For SrS (rock salt), the aim is a mean nearest-neighbour distance of 3.043 Å, within 0.002 Å, and the quantity to be varied is the biaxial strain in the (110) plane. The calculations were carried out at the PET-MAD-S 1.6 level in UPET. Calculations are, however, available only at 0, +1.2, +2.4 and +3.6 %, so the answer must be drawn from these settings alone.

We begin at 0 %, which gives 3.025 Å.

Because stretching a crystal usually moves its atoms apart, a value that is too low indicates which side of the range to explore. The next run, at +2.4 %, yields 3.038 Å.

Taking the last two results to lie on a straight line gives an estimate of about +3.3 %, and the run is made at the nearest available setting, +3.6 %. It gives 3.046 Å.

No setting meets the requirement. The target of 3.043 Å lies between the results for +2.4 % and +3.6 %, which are neighbouring settings, but neither result is within the tolerance. The closer of the two is +3.6 %, with 3.046 Å. Linear interpolation between them reaches the target at about +3.2 %.